For In4SeS5 (C2), the goal is a mean nearest-neighbour distance of 2.6051 Å within 0.0020 Å, and the pressure that gives it is sought through PBE calculations in SIESTA 5.4.2. Only the settings 0, 1, 2 and 4 GPa were available for the runs.

At 0 GPa, the first run yields 2.6175 Å.
So far the result is too high, and because pressure usually brings the atoms closer together, the search moves to 1 GPa. There the calculation gives 2.6040 Å.
That result lies close enough to 2.6051 Å, so no further run is needed.
Exactly 2.6051 Å would, by interpolation between the runs, correspond to about 0.92 GPa.